## Looking among crystals that contain oxygen for one with the wanted Young's modulus

We want to find, among 12 crystals that contain oxygen, one with a Young's modulus of 22 GPa, give or take 5 GPa. I calculate the Young's modulus with MACE-MPA-0 in MACE for one candidate after the other.

From earlier calculations, the formation energy of each candidate is already known. Here they are:

```json
[
  {"candidate": "Ba3ZnP2O (P4/mmm)", "formation energy (eV/atom)": -1.275},
  {"candidate": "NaTe2O6 (Fd-3m)", "formation energy (eV/atom)": -1.250},
  {"candidate": "Sc3BiO6 (R32)", "formation energy (eV/atom)": -3.058},
  {"candidate": "Ba2LaSbO6 (R-3)", "formation energy (eV/atom)": -2.777},
  {"candidate": "HfAl2SnO6 (R3)", "formation energy (eV/atom)": -2.742},
  {"candidate": "CsNb2BiO7 (P4/mmm)", "formation energy (eV/atom)": -2.317},
  {"candidate": "NaAgGeO3 (Pmm2)", "formation energy (eV/atom)": -1.349},
  {"candidate": "ZrNbO4 (Pmc2_1)", "formation energy (eV/atom)": -2.992},
  {"candidate": "Zr2TeSO2 (P2_1)", "formation energy (eV/atom)": -2.271},
  {"candidate": "CsAgO (Cmcm)", "formation energy (eV/atom)": -0.852},
  {"candidate": "CaTa3Pb2O9 (P4/mmm)", "formation energy (eV/atom)": -2.470},
  {"candidate": "Ba4ZrHfPb2O12 (I4/mmm)", "formation energy (eV/atom)": -2.638}
]
```

Among crystals that contain oxygen, a higher formation energy has mostly gone with a lower Young's modulus in earlier results. That helped decide which candidate to try.

First came HfAl2SnO6. Its Young's modulus came out at 172 GPa.

Since the result is above the target, I moved to a higher formation energy and took NaTe2O6 (-1.250 eV/atom), which gave 125 GPa.

Too high, so the search moved to a higher formation energy. The next candidate, CsAgO with -0.852 eV/atom, gave 20 GPa.

That matches the target of 22 GPa within the tolerance, so this is the crystal I was looking for. It took three runs to find it.